# Finding a crystal with a chosen elastic constant C13 among crystals of four elements

I look for an elastic constant C13 of 108.27 GPa, within 4.00 GPa, among 14 crystals of four elements. Each candidate is calculated separately with PBE in CP2K 2026.2. The volume per atom of every candidate is already known from earlier calculations. I list them here.

| candidate | volume per atom (Å³) |
|---|---|
| AlTlSeS (P4/mmm) | 23.3 |
| TiAlCoAg (P4mm) | 14.6 |
| AlGa2AsP2 (I-4m2) | 21.9 |
| Sr2TiPbO6 (P4/mmm) | 14.2 |
| Al4SbAs2P (I-42m) | 24.4 |
| YPbPS (P4/mmm) | 24.6 |
| Cs2SnPbCl6 (P4/mmm) | 37.3 |
| BaCd2AsP (P4mm) | 31.1 |
| SnPbSeS (R3m) | 27.8 |
| YGa2InN4 (P-42m) | 14.5 |
| ZnHgSiS4 (I-4) | 23.3 |
| GaCd2CuS4 (I-42m) | 22.7 |
| Hf2SiSnO8 (I-4m2) | 12.1 |
| KLiPbN2 (P-4m2) | 19.8 |

My choice follows earlier results for crystals of four elements, in which the elastic constant C13 is mostly lower where the volume per atom is larger. First candidate: AlTlSeS. Result: 44.92 GPa. Too low a result was obtained, and the next candidate, Hf2SiSnO8, was picked for its smaller volume per atom of 12.1 Å³. Its result is 128.81 GPa. A linear estimate gives a volume per atom of about 14.8 Å³. Among the remaining candidates, TiAlCoAg is closest with 14.6 Å³. It gives 108.13 GPa. So this is the one, and I stop here.